**The mean nearest-neighbour distance of Hf2Ga3Au3 (Amm2) as a function of strain along [001] under uniaxial stress**

Our task is to find the strain along [001] under uniaxial stress that brings the mean nearest-neighbour distance of Hf2Ga3Au3 (Amm2) to 2.8176 Å, within 0.0005 Å. Each trial is a calculation with MACE-MPA-0, run in MACE. Not every setting can be computed. The runs are limited to -2.4, -1.6, -0.8 and 0 %.

Our first run is at 0 %. It yields 2.8068 Å.

The opening run, at one extreme of the settings, fell short of the target. Because of this, only settings on one side are left. We try −0.8 % next and obtain 2.8110 Å.

Drawing a straight line through the last two results, we expect the target near −2.06 %. We run at −2.4 %, the closest setting available, and obtain 2.8175 Å.

That value is near enough to the target, so we stop after three runs.